Selecting one of the crystals that contain indium by its minimum direct gap

The problem is to find which of 12 crystals that contain indium has a minimum direct gap of 1.31 eV, within 0.06 eV. The minimum direct gap is calculated with PBE in Quantum ESPRESSO 7.5, for one candidate at a time.

The table below lists the formation energy of the candidates, as obtained in earlier calculations.

```
candidate   structure  formation energy (eV/atom)
InBP2           P-4m2                        0.06
Al2InSb3         P3m1                       -0.14
AlIn3P4         P-4m2                       -0.33
YSc2In2N5        R-3m                       -0.95
InAlN2       I4_1/amd                       -0.28
Al2In3BN6        P31m                       -0.29
K2InAgCl6       Fm-3m                       -1.36
Al2GaInP4          Pm                       -0.46
LuIn3O6            Cm                       -1.99
TaInPb2O6      P4/mmm                       -1.78
ScIn2Cu3O6       C2/m                       -1.53
Y2Sc4InN7         R3m                       -1.50
```

Earlier results for crystals that contain indium show that those with a higher formation energy mostly have a smaller minimum direct gap. This guides the choice of the next candidate.

For AlIn3P4, the first candidate, the minimum direct gap is found to be 0.96 eV. This is too low, so a crystal with a lower formation energy is taken next: YSc2In2N5, with a formation energy of -0.95 eV/atom. It gives 1.83 eV. From a linear estimate based on the last two results, the target should lie at a formation energy of about -0.58 eV/atom. The nearest candidate left is Al2GaInP4 (-0.46 eV/atom), which gives 1.32 eV. The result matches the target of 1.31 eV within the tolerance, so this is the crystal we were looking for.